## Screening crystals that contain phosphorus for a target effective electron mass

Out of 10 crystals that contain phosphorus, I want one whose effective electron mass comes to 1.354 mₑ within 0.040 mₑ. The calculations use r2SCAN in VASP, and I do them for one candidate at a time. Earlier calculations give the band gap for each candidate, as follows.

| candidate | structure | band gap (eV) |
|---|---|---|
| AlGaIn3As4P | Cm | 0.7 |
| Ga2In3P5 | I-4m2 | 1.3 |
| MgPbP2 | I-42d | 0.8 |
| In6P5N | P31m | 0.3 |
| Y2Mg3P4 | P-43m | 1.7 |
| Al2In4As3P3 | Cm | 1.1 |
| AlInSbP | Cm | 0.8 |
| VPO5 | C2/c | 1.5 |
| In3As2P | Pmm2 | 0.4 |
| Zn2PHS5 | P-1 | 2.6 |

Among crystals that contain phosphorus, a larger band gap has mostly gone with a larger effective electron mass in earlier results, so I chose the next candidate on that basis.

For VPO5, the first candidate, I get 0.993 mₑ.

That is too low, so the next candidate should have a larger band gap. I chose Y2Mg3P4, whose band gap is 1.7 eV. It gives 0.440 mₑ.

This is against the rule of thumb: Y2Mg3P4 lies further from the target than before. Other factors besides band gap play a part, so I keep searching. Since the result is below the target, I picked a crystal with a larger band gap: Zn2PHS5, at 2.6 eV. It gives 1.339 mₑ.

This crystal meets the criterion, so I stopped after three runs.